Screening crystals of space group I4mm that contain titanium for a target shear modulus

Calculations with PET-OMat-S in UPET were run on one candidate at a time to find which of 8 crystals of space group I4mm that contain titanium had a shear modulus of 16 GPa, within 4 GPa. The following values of mean nearest-neighbour distance, one per candidate, came from earlier calculations.

```
candidate     mean nearest-neighbour distance (Å)
Ti2TaC2N                                   2.1279
Li4Zr3Ti                                   3.0044
Ti2V2Si4As3P                               2.5454
Ti2VC2N                                    2.1061
Ti2NbC2N                                   2.1272
HfTi3CrN5                                  2.0842
TiCoNiSi6                                  2.3565
Ti2VCN2                                    2.0787
```

Earlier results for crystals of space group I4mm that contain titanium showed that those with a larger mean nearest-neighbour distance mostly had a lower shear modulus. This guided the choice of candidates. For the first candidate, Ti2TaC2N, the calculated shear modulus was 175 GPa. Since the last result exceeded the target, Li4Zr3Ti was tried next, as its mean nearest-neighbour distance of 3.0044 Å was larger. It gave 17 GPa. This crystal was within the tolerance of the target, and the search ended after two runs.